The aim is to find which of 11 crystals that contain vanadium has a formation energy of −2.713 eV/atom, within 0.100 eV/atom. The formation energy is calculated with PBE in VASP, one candidate at a time.

Earlier calculations provide the mean nearest-neighbour distances below for the candidates.

```
candidate	structure	mean nearest-neighbour distance (Å)
TiV2WGe8	C222	2.593
Sr2VMnO6	P4/mmm	2.070
V4W4Si3Sn	P-43m	2.559
Zr2VMoN4	P4mm	2.125
V2AgSbO6	R3	1.961
Nb3V3As2	R32	2.539
Li3NbV3O8	R-3m	2.060
Hf2TiVN4	P2/m	2.181
VCoSi	half-Heusler	2.346
Hf2TiVO8	Cm	1.900
ZrV4N5	R-3m	2.087
```

The choice is guided by earlier results for crystals that contain vanadium: where the mean nearest-neighbour distance is larger, the formation energy is mostly higher as well.

1. First, Hf2TiVN4 is calculated: −1.543 eV/atom.
2. This is too high, so a crystal with a smaller mean nearest-neighbour distance is next: Hf2TiVO8, at 1.900 Å. It gives −3.093 eV/atom.
3. A straight line through the last two points meets the target at a mean nearest-neighbour distance of about 1.969 Å, so V2AgSbO6 (1.961 Å) is next. It gives −1.711 eV/atom.

After three runs, the search ends without a match. The results so far and the rule guiding the search place the wanted mean nearest-neighbour distance between 1.900 Å and 1.961 Å, and no untried candidate falls in that range. The closest result was that of Hf2TiVO8, at −3.093 eV/atom.